**Target minimum direct gap among crystals of space group P3m1 that contain nitrogen**

Which of 9 crystals of space group P3m1 that contain nitrogen has a minimum direct gap of 1.599 eV, within 0.090 eV? Candidates were calculated one at a time with RPBE in SIESTA 5.4.2. Before these calculations, the structures had been relaxed with PBEsol.

For all candidates the mean atomic mass was known in advance:

```json
[
  {"candidate": "AlGa2N3", "mean atomic mass (u)": 35},
  {"candidate": "Al5GaN6", "mean atomic mass (u)": 24},
  {"candidate": "Ga3In2BN6", "mean atomic mass (u)": 44},
  {"candidate": "MgGeN2", "mean atomic mass (u)": 31},
  {"candidate": "AlGaIn4N6", "mean atomic mass (u)": 53},
  {"candidate": "YGa3In2N6", "mean atomic mass (u)": 51},
  {"candidate": "ScGa3In2N6", "mean atomic mass (u)": 47},
  {"candidate": "Y2AlInN4", "mean atomic mass (u)": 47},
  {"candidate": "AlB3P2N2", "mean atomic mass (u)": 19}
]
```

The choice was guided by earlier results for crystals of space group P3m1 that contain nitrogen, in which a higher mean atomic mass mostly went with a smaller minimum direct gap. The calculation for YGa3In2N6, taken first, gave 0.759 eV. The value was below the target. A lower mean atomic mass was needed, and Ga3In2BN6, at 44 u, gave 0.836 eV. Since the value fell short of the target, AlGa2N3, with its lower mean atomic mass of 35 u, was taken next, giving 2.588 eV. No untried candidate was found with a mean atomic mass between 35 u and 44 u, the range in which the results and the search rule placed the wanted crystal. The nearest value recorded was 0.836 eV, for Ga3In2BN6. The search was closed at that point.